## A search over the biaxial strain in the (11-20) plane for a target band gap of Al2O3 (R-3c)

The aim is to find the biaxial strain in the (11-20) plane at which the band gap of Al2O3 (R-3c) equals 5.595 eV to within 0.040 eV. I use PBE+D3(BJ) calculations carried out with CP2K. Before these calculations, I relaxed the crystal structures with a different method, PBE. The settings available to me were 0, +0.75, +1.5 and +2.25 %, and I have no results in between.

The initial run at 0 % gives a value of 5.831 eV. My first result, obtained at one limit of the settings, exceeded the target. With only one direction left to explore, I ran +0.75 % next and obtained 5.670 eV.

The change was in the right direction yet too small. I move further, to +2.25 %, and obtain 5.315 eV. Since the results at +0.75 % and +2.25 % bracket the target, I choose +1.5 %, between them, and obtain 5.494 eV. I could not find a setting that reaches 5.595 eV within the tolerance. The neighbouring settings +0.75 % and +1.5 % bracket the target, yet both miss it. I report +0.75 % as the closest, at 5.670 eV, and a straight line between the two results crosses the target at roughly +1.07 %.